**Exercise: setting the volume per atom of TaNb5N6 (Pmm2) by changing the biaxial strain in the (100) plane**

The goal is to find the biaxial strain in the (100) plane that brings the volume per atom of TaNb5N6 (Pmm2) to 10.993 Å³, with a tolerance of 0.020 Å³. Each run is a PET-OMat-S calculation in UPET 0.3.1. Keep in mind that runs exist for -1, -0.5, 0, +0.5 and +1 % only.

Our first run is at 0 %. The result is 11.085 Å³.

We move to -0.5 %, since the value so far is too high and stretching a crystal usually gives it more volume. This run gives 11.005 Å³.

We are within the tolerance now, so the search stops here after two runs.